Task: find the biaxial strain in the (0001) plane that brings the minimum direct gap of SiSnC2 (P3m1) to 2.91 eV. The result may deviate by 0.01 eV. We compute with G0W0@PBE in VASP. All structures had been relaxed with PBEsol before this step. The available settings are -2.25, -1.5, -0.75 and 0 %. No others can be used.

The search begins at −1.5 %. This gives 3.00 eV. The value lies above the target. The direction is not yet known. So we try 0 %, which gives 3.11 eV. A straight line through the last two runs reaches the target at about −2.73 %. The nearest available setting is −2.25 %. It gives 2.91 eV. That lies within the tolerance. The search took three runs.